Which of 10 crystals that contain aluminium has a mean nearest-neighbour distance of 1.85 Å, within 0.03 Å? To find out, the mean nearest-neighbour distance is calculated with PET-MAD-S 1.6+D3(BJ) in UPET for one candidate at a time. The following table gives the mean atomic mass, known already, for all candidates.

| candidate | structure | mean atomic mass (u) |
|---|---|---|
| Al5AsN4 | I-4 | 26.59 |
| AlGaIn2N4 | P3m1 | 47.80 |
| TaAlO4 | C2/m | 45.32 |
| AlIn7Te8 | Cm | 115.72 |
| AlGa3TlAs5 | R3m | 81.51 |
| Y5AlP6 | P-6m2 | 54.78 |
| AlGa2Sb3 | Imm2 | 88.62 |
| AlGaIn2As4 | Cm | 78.25 |
| Al4Te2SeS | P31m | 59.27 |
| AlGaO3 | R-3 | 28.94 |

For crystals that contain aluminium, earlier results link a higher mean atomic mass to a larger mean nearest-neighbour distance in most cases. The choice of the next candidate follows this rule.

The first candidate is AlIn7Te8, whose mean nearest-neighbour distance comes out at 2.77 Å. The result lies above the target. The next candidate therefore has a lower mean atomic mass, namely TaAlO4 at 45.32 u, and gives 1.86 Å. That matches the target of 1.85 Å within the tolerance, so this is the crystal that was looked for.